## Locating a specified longitudinal speed of sound among crystals of space group C222 that contain silicon

The search covers 13 crystals of space group C222 that contain silicon and stops at one whose longitudinal speed of sound is 6.410 km/s, within 0.090 km/s. Calculations use MACE-MPA-0 in MACE 0.3.16, one candidate per run. The table below gives the known mean atomic mass for every candidate.

| candidate | mean atomic mass (u) |
|---|---|
| ZrTa2Si6 | 69 |
| Zr2WMoSi8 | 57 |
| Ti2TaSi4Ge2 | 59 |
| Ti2NbSi6 | 40 |
| Ta2WSi6 | 79 |
| Hf2CoPd3Si4 | 85 |
| NbCr2Si6 | 41 |
| Ta2NbSi6 | 69 |
| W2MoSi6 | 70 |
| Nb2MoSi6 | 50 |
| Nb2CrSi6 | 45 |
| Ti2VSi4Ge2 | 45 |
| Ti2TaSi6 | 49 |

Earlier results for crystals of space group C222 that contain silicon show that those with a higher mean atomic mass mostly have a lower longitudinal speed of sound. The search uses this to choose the next candidate.

The first run, for Nb2MoSi6, yields a longitudinal speed of sound of 8.576 km/s.

With the value too high, Ta2WSi6 follows, with a higher mean atomic mass of 79 u. It yields 7.374 km/s.

Too high. The next candidate, Hf2CoPd3Si4, has a higher mean atomic mass of 85 u and gives 5.338 km/s.

The search ends without a match. Based on the results so far and the rule that guided the search, the wanted crystal should have a mean atomic mass between 79 u and 85 u, but none of the untried candidates falls in this range. The closest result came from Ta2WSi6, with 7.374 km/s.